## Screening of crystals that contain yttrium for a chosen value of the elastic constant C44

Among 9 crystals that contain yttrium, I look for an elastic constant C44 of 44 GPa within 4 GPa. Each candidate is calculated in turn with SevenNet-0 in SevenNet.

For each candidate, earlier calculations provide the mean nearest-neighbour distance, which I list below.

| candidate | structure | mean nearest-neighbour distance (Å) |
|---|---|---|
| YSc2N3 | P-3m1 | 2.3089 |
| LaYO3 | P3m1 | 2.3437 |
| La2YAlO6 | R-3 | 2.0716 |
| YAlO3 | R3m | 1.9513 |
| YPb3 | Cu3Au type | 3.4589 |
| YGaPb | P-62m | 2.9787 |
| CaYSbS | P4/mmm | 2.9897 |
| YFeNiPt3 | P-6m2 | 2.6645 |
| LuYO3 | R32 | 2.2193 |

For crystals that contain yttrium, earlier results indicate that the elastic constant C44 is mostly lower where the mean nearest-neighbour distance is larger. This guides my choice.

I start with LuYO3, whose elastic constant C44 comes out as 69 GPa.

The value lies above the target, so I select YFeNiPt3, with a larger mean nearest-neighbour distance of 2.6645 Å. I find 32 GPa.

Following a straight line through the last two results, the target should lie near a mean nearest-neighbour distance of 2.5201 Å. The closest remaining candidate, LaYO3 at 2.3437 Å, gives 54 GPa.

I conclude the search after three runs without finding the wanted crystal. The search rule, together with the computed values, places the required mean nearest-neighbour distance between 2.3437 Å and 2.6645 Å, and none of the candidates not yet tried lies there. Of all results, the value for LaYO3, 54 GPa, came closest.